Here, 9 crystals that contain aluminium are candidates, and the task is to find one whose volume per atom is 14.03 Å³, within 0.40 Å³. Volume per atom is calculated for each in turn with MACE-MPA-0 in MACE. For every candidate, the mean atomic mass is known in advance:

```
candidate     structure  mean atomic mass (u)
Zn3AlInPt3         Amm2                115.40
LuAl3        Cu3Au type                 63.98
Al4In2As3P3          Cm                 54.60
AlBi3O6              Cm                 74.99
TiAl3Co2          P-3m1                 41.11
YScAl2O6           P3m1                 28.38
Al3Ga4InSb8        P3m1                 90.55
TiAlCu2            P4mm                 50.49
Hf2Al3Au           R-3m                105.82
```

The choice is guided by earlier results for crystals that contain aluminium: those with a higher mean atomic mass mostly have a larger volume per atom.

YScAl2O6 is the first candidate. Its volume per atom is 10.93 Å³. Too low. Next comes TiAlCu2, whose mean atomic mass is higher at 50.49 u, and it gives 13.95 Å³. That value lies within the tolerance, and the search among crystals ends here after two runs.